### A chosen density for SnO2 (rutile), reached by varying the biaxial strain in the (001) plane

At which biaxial strain in the (001) plane does the density of SnO2 (rutile) reach 6.830 g/cm³, within 0.020 g/cm³? Calculations with rigid-ion Morse in LAMMPS should answer this. The choice is limited to -1.6, -0.8, 0, +0.8 and +1.6 %. Settings in between can't be run.

The first run, at 0 %, gives 6.971 g/cm³. We are too high at the moment. Since stretching a crystal usually lowers its density, +1.6 % is the sensible next step. It comes out at 6.817 g/cm³. With 6.817 g/cm³ at +1.6 %, the target is met after two runs. An interpolation between the runs suggests that 6.830 g/cm³ is hit exactly at about +1.465 %.